### Crystals that contain hafnium: a search on shear modulus

We look for a crystal among 10 crystals that contain hafnium with a shear modulus of 79 GPa. A deviation of up to 2 GPa is accepted. Each candidate is calculated separately with MACE at the MACE-MPA-0+D3(BJ) level.

We already have mean nearest-neighbour distances for all candidates from earlier calculations. They are listed below.

```
candidate,structure,mean nearest-neighbour distance (Å)
Ba3HfTi2O9,Amm2,2.1104
HfSi4GeO12,C2,1.6531
Hf5SeS9,P3m1,2.5436
Hf3Se5S,P31m,2.6005
HfTiI8,C2,2.7111
Zr2Hf3S10,C2/m,2.5368
Sr3HfSnO7,I4mm,2.1776
Mg4HfTiS8,P222_1,2.4248
HfTiAs2Br2,Pm,2.6081
Sr2HfPbO6,Fm-3m,2.2358
```

Earlier results for crystals that contain hafnium show a trend. Those with a larger mean nearest-neighbour distance mostly have a lower shear modulus. We use this to guide the choice.

1. The first candidate is Hf5SeS9. Its shear modulus comes out as 25 GPa.
2. Too low. We move to a smaller mean nearest-neighbour distance and try Ba3HfTi2O9 (2.1104 Å). The result is 85 GPa.
3. A straight line through the last two results puts the target at a mean nearest-neighbour distance of about 2.1537 Å. Of the remaining candidates, Sr3HfSnO7 comes nearest (2.1776 Å). It gives 78 GPa.

The result is close enough to the target. So this crystal is the one we wanted.